The task is to find, among 14 crystals that contain gallium, one with an effective electron mass of 0.156 mₑ to within 0.020 mₑ. I run r2SCAN+D3(BJ) in the unnamed code for one candidate after another. Earlier calculations provide the minimum direct gap for all candidates, as follows.

```json
[
  {"candidate": "AlGa2In3As6", "structure": "C2", "minimum direct gap (eV)": 0.698},
  {"candidate": "AlGa2In3P6", "structure": "Cm", "minimum direct gap (eV)": 1.552},
  {"candidate": "Sc4GaN5", "structure": "R-3m", "minimum direct gap (eV)": 1.719},
  {"candidate": "Al4GaN5", "structure": "R-3m", "minimum direct gap (eV)": 5.006},
  {"candidate": "Ga7As6P", "structure": "R3", "minimum direct gap (eV)": 1.273},
  {"candidate": "Ga6AsN5", "structure": "P31m", "minimum direct gap (eV)": 1.498},
  {"candidate": "AlGa2In3P6", "structure": "C2", "minimum direct gap (eV)": 1.735},
  {"candidate": "GaInCu2O4", "structure": "P-3m1", "minimum direct gap (eV)": 1.544},
  {"candidate": "AlGaInAs3", "structure": "Imm2", "minimum direct gap (eV)": 1.057},
  {"candidate": "AlGa7P8", "structure": "P-4m2", "minimum direct gap (eV)": 1.821},
  {"candidate": "Ga2TeSe", "structure": "P-6m2", "minimum direct gap (eV)": 0.632},
  {"candidate": "GaS", "structure": "P6_3mc", "minimum direct gap (eV)": 2.259},
  {"candidate": "AlGaIn4P6", "structure": "Cm", "minimum direct gap (eV)": 1.498},
  {"candidate": "GaIn2Se3", "structure": "P1", "minimum direct gap (eV)": 1.006}
]
```

Among crystals that contain gallium, a larger minimum direct gap has mostly gone with a larger effective electron mass in earlier results, and this guides my choice. I start with Al4GaN5, which gives 0.443 mₑ. Above the target. A crystal with a smaller minimum direct gap comes next, GaS with 2.259 eV, giving 0.510 mₑ. The rule of thumb fails for GaS: its result is further from the target. So the minimum direct gap does not settle it, and I keep searching. As the result is too high, Ga2TeSe is chosen next, its minimum direct gap of 0.632 eV being smaller. It produces 0.132 mₑ. Linear estimate from the last two runs: a minimum direct gap of about 0.735 eV. Of those left, AlGa2In3As6 (0.698 eV) is nearest and gives 0.050 mₑ. The result for AlGa2In3As6 moved away from the target, against the rule of thumb, so the minimum direct gap is not all that counts. I continue the search. With the result too low, I selected Ga6AsN5, which has a larger minimum direct gap of 1.498 eV. It yielded 0.153 mₑ. That matches the target of 0.156 mₑ within the tolerance, and I stop after five runs.